Selection of a crystal by volume per atom from crystals that contain chlorine

Calculations with PBEsol+D3(BJ) in SIESTA are made for one candidate at a time, to find which of 11 crystals that contain chlorine has a volume per atom of 15.4 Å³ within 0.7 Å³.

Each candidate is listed below with its mean atomic mass, known in advance.

| candidate | mean atomic mass (u) |
|---|---|
| CsRbTl2BrCl5 (Imm2) | 88.43 |
| ZnCdCl4 (C2/m) | 53.27 |
| Cs2Tl2BrCl5 (I4mm) | 93.17 |
| Cs2NaLaCl6 (Fm-3m) | 64.04 |
| KClO3 (P2_1/m) | 24.51 |
| CuCl (rock salt) | 49.50 |
| Zn2BrCl3 (P-6m2) | 52.84 |
| Zn6P3Br2Cl (P31m) | 56.70 |
| Rb2Tl2BrCl5 (I4mm) | 83.69 |
| Cd3Br2Cl2F2 (Fmmm) | 67.33 |
| Zn2PCl (P3m1) | 49.30 |

For crystals that contain chlorine, a higher mean atomic mass has mostly been found together with a larger volume per atom. The next candidate is chosen on this basis.

The search starts with Cd3Br2Cl2F2, giving 27.5 Å³. The result exceeds the target, and a candidate with a lower mean atomic mass is therefore chosen, namely KClO3 (24.51 u). It yields 16.0 Å³. For KClO3, the result of 16.0 Å³ meets the target of 15.4 Å³. The search required two runs.